The search here runs through 13 crystals of space group Cm, looking for a minimum direct gap of 0.89 eV within 0.09 eV. Each candidate is calculated in turn with LDA, using GPAW 26.7.0. The atoms sit where a prior relaxation with PBEsol placed them.

The table below lists the mean atomic mass of each candidate, known beforehand.

| candidate | mean atomic mass (u) |
|---|---|
| AlGa4BAs6 | 63.9 |
| Sc3GaInN5 | 38.9 |
| Mg3CdTe4 | 87.0 |
| Au5PS4Cl2 | 101.2 |
| KPTeH2O3 | 31.0 |
| Ga3AsP2 | 57.7 |
| Zn2Cd3Se2S3 | 72.2 |
| AlIn4As2P3 | 72.9 |
| Al3BiO6 | 38.6 |
| Al7Ga2As6P3 | 48.4 |
| Y2ScAlGaN5 | 39.0 |
| Al2GaInN4 | 36.8 |
| Ti3GeO8 | 28.7 |

For crystals of space group Cm, earlier calculations suggest that the minimum direct gap is mostly smaller when the mean atomic mass is higher. The choice of candidates follows that trend.

To begin, Y2ScAlGaN5 is calculated. Its minimum direct gap is 1.38 eV. Too high, then. Next is Al7Ga2As6P3, whose mean atomic mass of 48.4 u is higher, and it yields 1.60 eV. Here Al7Ga2As6P3 goes the wrong way, which shows that mean atomic mass is not the whole story. The search continues. Since the value is above the target, Zn2Cd3Se2S3 follows, its mean atomic mass of 72.2 u being higher. It returns 0.85 eV. This crystal fits, and the search ends here.